Finding the biaxial strain in the (001) plane that gives MnCuAs (P4/nmm) a chosen strain normal to the plane

Let me now determine at which biaxial strain in the (001) plane the strain normal to the plane of MnCuAs (P4/nmm) equals −0.96 % to within 0.20 %. I calculate it with PBE, running VASP. Runs are possible at -3, -1.5, +1.5 and +3 %, and at no other settings.

To start, I take −3 % and get 2.16 %.

The current result is too high. I use the fact that a crystal that is stretched in a plane usually gets thinner across it, so −1.5 % is the natural next step. It gives 1.11 %.

If the value changed linearly, the target would be reached at about +1.5 %. The closest available setting is +1.5 %. It gives −1.05 %.

This is close enough to the target of −0.96 %, and the search ends after three runs.